Volume per atom of HfTiGe2 (Amm2) as a function of biaxial strain in the (001) plane

The question is this. At what biaxial strain in the (001) plane does the volume per atom of HfTiGe2 (Amm2) reach 17.20 Å³, within 0.01 Å³? We answer it with PBEsol calculations in GPAW 26.7.0. We can only run the calculations at 0, +1, +2 and +3 %.

We start at 0 %. The result is 16.97 Å³. The result so far is too low. Physics gives a guide here: stretching a crystal usually gives it more volume. Following it, we choose +1 % and obtain 17.10 Å³. A linear estimate from the last two points puts the target near +1.8 %. We run at +2 %, the closest setting on offer, and get 17.20 Å³. This meets the target of 17.20 Å³. We stop here.